### Searching crystals of space group Fm-3m that contain molybdenum for a chosen shear modulus

Among 10 crystals of space group Fm-3m that contain molybdenum, one with a shear modulus of 90.25 GPa is sought. The tolerance is 3.00 GPa. Calculations run one by one with UPET and PET-OMat-S.

The following table shows the formation energy for each candidate. The values come from earlier calculations.

| candidate | formation energy (eV/atom) |
|---|---|
| AlMo3 | 0.008 |
| Hg6Mo | 0.264 |
| Ti3Mo | 0.001 |
| CrMoS6 | 0.127 |
| NbMo3 | −0.073 |
| Au7Mo | 0.223 |
| Cd6Mo | 0.131 |
| TiMo3 | −0.110 |
| VMo3 | −0.095 |
| Ga7Mo | 0.097 |

Earlier results for crystals of space group Fm-3m that contain molybdenum show a trend. Those with a higher formation energy mostly have a lower shear modulus. This guides the choice of candidate. The calculation for Ti3Mo comes first. Its shear modulus is 2.43 GPa. The result falls short. Next comes VMo3, with a lower formation energy of −0.095 eV/atom. The calculation gives 92.31 GPa. With this result the search is complete after two runs. This crystal is the answer.